**The biaxial strain in the (10-10) plane that brings AlN (wurtzite) to a chosen maximum zone-centre phonon frequency without LO shift**

At what biaxial strain in the (10-10) plane does the maximum zone-centre phonon frequency without LO shift of AlN (wurtzite) reach 704 cm⁻¹, within 2 cm⁻¹? Calculations with PBE+D3(BJ) in VASP 6.6.1 answer the question. The calculations could be run only at -0.8, 0, +0.8 and +1.6 %.

The search begins at -0.8 %, which gives 735 cm⁻¹.

The first run sat at one end of the range of settings, and its result came out too high. That leaves settings on one side only. The next run, at +0.8 %, gives 715 cm⁻¹.

A straight line through the last two runs reaches the target at about +1.68 %. The nearest available setting is +1.6 %, which gives 705 cm⁻¹.

This meets the target closely enough, and the search ends.